Finding a crystal with a target density among crystals that contain manganese

Among 9 crystals that contain manganese, find one with a density of 4.1 g/cm³ (tolerance 0.4 g/cm³). Calculations: PBE in VASP, one candidate per run. Each candidate's mean atomic mass is known in advance:

| candidate | mean atomic mass (u) |
|---|---|
| Hf3Mn (P4/mmm) | 147.6 |
| MnCdS2 (Cm) | 57.9 |
| MnPd (NiAs type) | 80.7 |
| Ba2Mn2BiSb3 (I4mm) | 119.8 |
| Mg2TiMnO6 (P4/mmm) | 24.7 |
| MgMnRh4O8 (F-43m) | 44.2 |
| MnCo2Pd (P4mm) | 69.8 |
| MnGaPtOs (R3m) | 127.5 |
| MnFeCo3Ni3 (P4mm) | 58.0 |

Among crystals that contain manganese, those with a higher mean atomic mass have mostly had a higher density in earlier results. That guides which candidate to try.

1. Starting with MnFeCo3Ni3: 8.6 g/cm³.
2. Since the value is too high, the next candidate is Mg2TiMnO6, whose mean atomic mass is lower (24.7 u). Result: 3.8 g/cm³.

It matches 4.1 g/cm³, which ends the search after two runs.